Among 12 crystals of space group R-3m, we looked for one with a minimum optical phonon frequency of 62 cm⁻¹, allowing 5 cm⁻¹, and evaluated the candidates one by one with PBE in CP2K.

Earlier calculations provide the volume per atom for the candidates, as summarised in the table.

```
candidate	volume per atom (Å³)
SnP3	21.97
TiCrC2	9.17
RbLuO2	16.78
LiRhO2	9.90
LuTlO2	16.71
HgAsSe2	23.91
GaInN2	11.53
Al2AsP	17.52
Sr2IN	27.64
HgPb3Se4	28.77
Ba2IN	32.65
TiW4	15.95
```

The choice is guided by earlier results for crystals of space group R-3m, in which a larger volume per atom mostly came with a lower minimum optical phonon frequency.

Starting with HgPb3Se4, we obtain 30 cm⁻¹.

Too low, so a smaller volume per atom was needed next. HgAsSe2, with a volume per atom of 23.91 Å³, yields 58 cm⁻¹.

That is close enough to the target, 62 cm⁻¹, and the search ends with this crystal after two runs.